# Finding a given band gap among crystals of space group F-43m

Goal: a band gap of 6.54 eV, within 0.20 eV, among 11 crystals of space group F-43m. Method B3LYP, program VASP 6.6.1, one crystal per run. Input structures: relaxed with PBEsol.

Table of candidates with mean atomic mass, known in advance:

```
candidate,mean atomic mass (u)
AlInP2,51
MgCr4CdSe8,70
BaSrZrTiO6,46
CsKPtF6,53
SiGeO4,27
TiSi4GeN8,25
SnSiO4,35
Si4GePbN8,36
HfSi4GeN8,34
BaSrSnPbO6,65
HfSiO4,45
```

Among crystals of space group F-43m, those with a higher mean atomic mass have mostly had a smaller band gap in earlier results, so the search uses mean atomic mass as a guide.

The first candidate, MgCr4CdSe8, gives 1.91 eV. To bring the result up, SiGeO4 is calculated next, with a lower mean atomic mass of 27 u. It gives 6.51 eV. Accepted as the crystal looked for. Total: two runs.